Setting the volume per atom of PtSi (Pnma) by varying the share of Si replaced by Ge

The aim here is to find the share of Si replaced by Ge at which the volume per atom of PtSi (Pnma) comes to 16.11 Å³, within 0.08 Å³. Each step is a PET-OMat-S calculation run in UPET. Calculations are available only at 0, 25, 50, 75 and 100 %, so the answer has to be one of these settings.

Starting at 25 %, we find 15.70 Å³.

The result lies below the target, and the direction is not yet known, so we add a run at 75 %. It gives 16.45 Å³.

From a straight line through the two latest points, the target should lie at roughly 52 %. A run at 50 %, the nearest setting to this, yields 16.09 Å³.

This lies within the tolerance, so 16.11 Å³ counts as reached after three runs in total.